Formation energy of MgSiO3 (C2/c) as a function of share of Mg replaced by Zn

Using MACE-MPA-0 in MACE 0.3.16, runs at several settings of the share of Mg replaced by Zn are made until the formation energy of MgSiO3 (C2/c) lies within 0.0300 eV/atom of −2.6992 eV/atom. Calculations are available only at 0, 25, 50, 75 and 100 %.

At 75 %, the first run yields −2.5396 eV/atom. Being above the target, this result alone does not show which way to move. A run at 50 % gives −2.6926 eV/atom. This run is within the tolerance, and the search concludes after two runs.